# Search for the biaxial strain in the (001) plane that gives TaNb2VO10 (P-4) a target band gap

The search concerns TaNb2VO10 (P-4): which biaxial strain in the (001) plane gives a band gap of 2.328 eV, within 0.010 eV? It is carried out with PBEsol in Quantum ESPRESSO 7.5. The available settings are limited to -3.6, -2.4, -1.2 and 0 %.

At 0 %, the first result is 2.159 eV. The result from the first run, made at one end of the settings, is too low. The search is thus confined to one side, and −1.2 % follows. The value obtained is 2.254 eV. A straight line through the last two runs reaches the target at about −2.1 %. The nearest available setting, −2.4 %, gives 2.334 eV. This is within the tolerance of the target, and the search ends.